### Setting the band gap of CdTe (wurtzite) through the choice of thickness of a film with (10-10) faces

Task: find the thickness of a film with (10-10) faces at which CdTe (wurtzite) has a band gap of 2.099 eV ± 0.030 eV, using HSE06@PBE in GPAW 26.7.0. Geometries come from an earlier relaxation with PBEsol. The available settings are 4, 7.9, 11.9 and 15.9 Å, and no others.

We start at 11.9 Å and obtain 1.961 eV. The value falls short of the target. To find the direction, a second run is made at 15.9 Å. It gives 1.852 eV. That moved away from the target. We switch to the other side, 7.9 Å, and get 2.107 eV. The result is close enough to 2.099 eV, and the search ends here.